The goal is an in-plane stress of 0.46 GPa for LiAgS (Cmcm), give or take 0.10 GPa. The question is what biaxial strain in the (010) plane gets there. We use LDA calculations in Quantum ESPRESSO to find out. Runs were possible at a fixed set of settings only. These were -2, -1, +1 and +2 %.

The first run is at +2 %. It gives 0.85 GPa. The current value is too high. Here the physics helps, since more stretching needs more tensile stress. The next setting is therefore -1 %. It gives -0.47 GPa. Draw a straight line through the last two points. It reaches the target near +1.1 %. At +1 %, the nearest option, the result is 0.45 GPa. The value is within the tolerance. No further runs are needed.